The aim is to find, among 8 crystals with the wurtzite structure, one with a maximum zone-centre phonon frequency without LO shift of 206.46 cm⁻¹ (tolerance 20.00 cm⁻¹). Each candidate is calculated in turn with PBEsol in VASP 6.6.1. The table lists the bulk modulus of each candidate, taken from earlier calculations.

```
candidate  bulk modulus (GPa)
ZnS                        79
InAs                       55
ZnO                       145
ZnTe                       50
HgSe                       51
SiC                       222
BP                        170
ZnSe                       66
```

For crystals with the wurtzite structure, earlier results mostly pair a higher bulk modulus with a higher maximum zone-centre phonon frequency without LO shift, and this guides the search.

1. The first candidate is ZnTe, with a maximum zone-centre phonon frequency without LO shift of 184.02 cm⁻¹.
2. Below the target, hence HgSe next, whose bulk modulus of 51 GPa is higher. Result: 175.41 cm⁻¹.
3. HgSe took the value further from the target despite its bulk modulus, so the rule of thumb has limits here. We continue. Since the value is too low, we pick InAs with its higher bulk modulus (55 GPa) and obtain 210.10 cm⁻¹.

This lies close enough to the target of 206.46 cm⁻¹, which makes this crystal the answer.